# The mean nearest-neighbour distance as a search criterion across crystals of space group R-3m that contain carbon

We search 13 crystals of space group R-3m that contain carbon for a mean nearest-neighbour distance of 2.2752 Å. The tolerance is 0.0080 Å. Candidates are calculated one after the other with r2SCAN+SOC in the unnamed code. Below, each candidate appears with its known mean atomic mass.

| candidate | mean atomic mass (u) |
|---|---|
| ZrTaC2 | 74 |
| V2AlC | 35 |
| TaNbC2 | 74 |
| ZrTiC2 | 41 |
| YHfC2 | 73 |
| Nb2AlC | 56 |
| Hf2AlC | 99 |
| YTaC2 | 73 |
| ZrNbC2 | 52 |
| YNbC2 | 51 |
| ZrVC2 | 42 |
| B4C | 11 |
| ZrHfC2 | 73 |

In earlier results for crystals of space group R-3m that contain carbon, a larger mean nearest-neighbour distance mostly comes with a higher mean atomic mass. Candidates are chosen with this in mind.

The search begins with ZrVC2, which gives 2.1805 Å.

Since the value is too low, we try ZrNbC2. Its mean atomic mass of 52 u is higher. The result is 2.2769 Å.

The tolerance is met. The search is complete after two runs.